The task is to find, among 10 crystals that contain hafnium, a crystal whose band gap is 2.9 eV to within 0.1 eV. The band gap is computed with optB86b-vdW in VASP, one crystal after another. Each crystal structure was first relaxed with LDA, and the calculations started from these geometries. The following table gives the known mean atomic mass of each candidate.

```
candidate               mean atomic mass (u)
HfWN2 (P-6m2)                           97.6
Sr3HfTi2O9 (P-3m1)                      45.4
SrCaHf4Sn2O12 (I4/mmm)                  63.6
Hf3W3C5N (P31m)                         96.8
Hf3W3C2N4 (P321)                        97.3
HfSiGe2O8 (Cmm2)                        40.0
HfWC2 (P-6m2)                           96.6
HfSi2N4 (Pm)                            41.5
HfSi4GeN8 (Pm)                          34.0
HfWCN (P31m)                            97.1
```

Among crystals that contain hafnium, a higher mean atomic mass has so far mostly gone with a smaller band gap. This guides the choice of the next candidate. The first candidate is Hf3W3C2N4, and its band gap comes out as 0.0 eV. With the value too low, the next choice is HfSiGe2O8, which has a lower mean atomic mass of 40.0 u and gives 2.6 eV. The result is below target, so HfSi4GeN8, with a lower mean atomic mass of 34.0 u, is next. It gives 3.0 eV. We have found the crystal we were looking for, after three runs.